Finding the pressure that gives BiO2 (P4_2/mnm) a chosen mean nearest-neighbour distance

At which pressure does the mean nearest-neighbour distance of BiO2 (P4_2/mnm) reach 2.209 Å, to within 0.002 Å? Calculations with r2SCAN in VASP 6.6.1 answer the question. The available runs cover 0, 2, 4 and 8 GPa and nothing in between.

At 8 GPa, the first calculation yields 2.175 Å. The value so far is too low. Since pressure usually brings the atoms closer together, the next setting to try is 2 GPa, which gives 2.210 Å. This result falls inside the tolerance, and the search stops here. Exactly 2.209 Å would lie at about 2.17 GPa, judging by interpolation between the runs.